For HfSn3O6 (P4/mmm), the density depends on the pressure. Using optB88-vdW in CP2K, we search for the pressure that gives 7.72 g/cm³, within 0.01 g/cm³. Consider only 0, 2, 4 and 6 GPa, since runs at any other setting are not possible here.

We begin at 0 GPa and obtain 7.44 g/cm³. The value so far is too low. Since pressure raises the density, the next setting is 2 GPa. It gives 7.53 g/cm³. Drawing a straight line through the last two results puts the target near 6.2 GPa. The closest setting available is 6 GPa. It gives 7.71 g/cm³. This meets the target of 7.72 g/cm³ within the tolerance. The search ends after three runs.

The following table lists each run in turn, from first to last.

| pressure (GPa) | density (g/cm³) |
|---|---|
| 0 | 7.44 |
| 2 | 7.53 |
| 6 | 7.71 |